### Finding a crystal with a chosen band gap among crystals of space group Fm-3m

One at a time, candidates from 9 crystals of space group Fm-3m are calculated with r2SCAN in GPAW, until one shows a band gap of 2.86 eV within 0.10 eV. Before these calculations, the structures were relaxed with a different method, PBEsol.

The candidates and their known mean atomic mass are as follows:

| candidate | mean atomic mass (u) |
|---|---|
| Rb2SbBr6 | 85.8 |
| Rb2LiMoF6 | 38.8 |
| Fe3Si | 48.9 |
| Cs2PtCl6 | 74.8 |
| K2MgZnF6 | 28.2 |
| Ba2HfTiO6 | 59.7 |
| ZrTiPb2O6 | 64.9 |
| Cs2InAgF6 | 60.2 |
| Cs2InAgCl6 | 70.1 |

In earlier results for crystals of space group Fm-3m, mean atomic mass and band gap have mostly moved in opposite directions, a higher mean atomic mass going with a smaller band gap. This helps decide which candidate to try. For the first candidate, Cs2InAgCl6, the result is 1.43 eV. Too low, so Ba2HfTiO6 is tried next, with a lower mean atomic mass of 59.7 u. Its result is 2.89 eV. This crystal is the one that was looked for, so the search ends after two runs.